## Searching over the biaxial strain in the (0001) plane for a wanted density of states near the Fermi level of Sc4Te2Se (R-3m)

Our goal is a density of states near the Fermi level of 0.97 states/eV per atom for Sc4Te2Se (R-3m), within 0.01 states/eV per atom, and the setting we can change is the biaxial strain in the (0001) plane. We find it by running LDA calculations in SIESTA 5.4.2. These calculations did not relax the structures themselves. The structures had already been relaxed with PBEsol. The settings available to us are limited to -3, -2, -1 and 0 %, so the search has to stay within these values.

Our first calculation is at 0 %, and the result is 1.02 states/eV per atom.

A value that is too high at an extreme setting narrows the search a good deal: only the settings on one side are left. Following this, we move on to -2 %. The calculation gives 0.97 states/eV per atom.

This is close enough to the target of 0.97 states/eV per atom, so the search ends after two runs.